Out of 11 crystals that contain bismuth, which one has a density of 7.24 g/cm³, within 0.20 g/cm³? We calculate density one candidate at a time with PBE in VASP 6.6.1.

What we do know up front is the mean atomic mass of every candidate:

```
candidate          mean atomic mass (u)
AlFe6BiN2 (Fm-3m)                 59.90
Cd3Bi2 (Pn-3m)                   151.04
PtBi4 (P4/nbm)                   206.20
InAg9Bi2 (P-6m2)                 125.30
Hg3BiAs (Cmme)                   177.13
K2Mg2BiSb (P4mm)                  76.26
La4BiSb (I4mm)                   147.73
NaRu2BiO6 (P4mm)                  53.01
Sr2ZnBi2 (Ibam)                  131.72
AgBiO2 (P4mm)                     87.21
BiSbP2O10 (P-1)                   39.48
```

So to pick the next candidate, we lean on what earlier results show for crystals that contain bismuth: those with a higher mean atomic mass mostly have a higher density.

The first candidate is K2Mg2BiSb, which gives 3.78 g/cm³. This is too low. A crystal with a higher mean atomic mass is next. This is La4BiSb, with a mean atomic mass of 147.73 u. It gives 7.29 g/cm³. This crystal fits, and the search ends after two runs.